### Finding the strain along [100] under uniaxial stress that gives HfGePb2N4 (Cm) a chosen mean nearest-neighbour distance

At which strain along [100] under uniaxial stress does the mean nearest-neighbour distance of HfGePb2N4 (Cm) reach 2.0315 Å, within 0.0008 Å? We answer this with calculations using PBE in VASP. For this question, the set of allowed settings is fixed: 0, +1, +2 and +3 %.

At 0 %, the first run gives 2.0264 Å. At this point the result is too low. It is known that stretching a crystal usually moves its atoms apart. Applying this, the next setting is +2 %, and the run gives 2.0340 Å. A straight line through the last two runs reaches the target at about +1.3 %. The nearest available setting is +1 %, and it gives 2.0301 Å. The target of 2.0315 Å lies between the results of +1 % and +2 %. These two settings are neighbours, so there is nothing left to try between them, and neither result is within the tolerance. The closer result belongs to +1 %, at 2.0301 Å. By linear interpolation, the target would be reached at about +1.4 %.